# Which biaxial strain in the (0001) plane brings SiGe2Sn (R3m) to the set density

Target: a density of 4.504 g/cm³ for SiGe2Sn (R3m), within 0.020 g/cm³, to be reached by adjusting the biaxial strain in the (0001) plane. Runs use rev-vdW-DF2 in VASP 6.6.1. The settings open to us are limited to -3, -1.5, 0, +1.5 and +3 %.

A first calculation at 0 % yields 4.720 g/cm³. Stretching a crystal usually lowers its density. With the current value too high, that points to +3 %, which gives 4.506 g/cm³. With 4.506 g/cm³ at +3 %, the search ends after two runs.